At which strain along [0001] under uniaxial stress does the band gap of SiO2 (P6_3/mmc) come to 5.31 eV, within 0.01 eV? Calculations with PBE+D3(BJ) in Quantum ESPRESSO 7.5 are used to answer this. The structures used had previously been relaxed with PBEsol. Calculations are available only at the following settings: -0.8, 0, +0.8 and +1.6 %.

The search begins at 0 %, which gives 5.42 eV. That exceeds the target, but one point alone does not indicate which way to go. A second run at +1.6 % gives 5.32 eV. As this falls within the tolerance, the search is complete.